Question: at which number of layers does the band gap of MoSeS (Cm) reach 1.6 eV, within 0.1 eV? Answered by calculations with r2SCAN+rVV10 in the unnamed plane-wave code. Restriction: the setting is limited to 1, 2, 3 and 5 layers.

First result, at 5 layers, is 0.9 eV. Since the first run already sat at an end of the range and came out too low, every remaining candidate lies on one side of it. Next: 2 layers. Result: 1.2 eV. Not yet at the target, though moving toward it. Run at 1 layer: 1.6 eV. The result lies within the tolerance around the target 1.6 eV. The search stops after three runs.